**Finding among crystals of three elements a crystal with a target mean nearest-neighbour distance**

We searched among 9 crystals of three elements for one with a mean nearest-neighbour distance of 3.213 Å, within 0.030 Å, calculating the mean nearest-neighbour distance of one candidate at a time with SevenNet-0 in SevenNet 0.13.0.

The mean atomic mass of each candidate was already known and was listed in the table below.

```
candidate          mean atomic mass (u)
Pb4Te3Se (Pmmm)                   161.3
ZnSiO3 (Ibam)                      28.3
Sc2InN3 (Immm)                     41.1
Mg2Cu3O5 (I-4m2)                   31.9
CaHfO3 (P6_3/mmc)                  53.3
GaCuO2 (R3m)                       41.3
MgCu3O4 (P3m1)                     34.9
Sc3C2Cl (P-3m1)                    32.4
Nb2AsP (Pc)                        72.9
```

Earlier data on crystals of three elements showed a higher mean atomic mass mostly paired with a larger mean nearest-neighbour distance. The next candidate was chosen with this in mind.

1. We began with Sc2InN3 and obtained 2.263 Å.
2. The value lay below the target, so the search moved to a higher mean atomic mass. For Pb4Te3Se, with 161.3 u, the calculation gave 3.207 Å.

With the value inside the tolerance around the target of 3.213 Å, this crystal was the answer, found after two runs.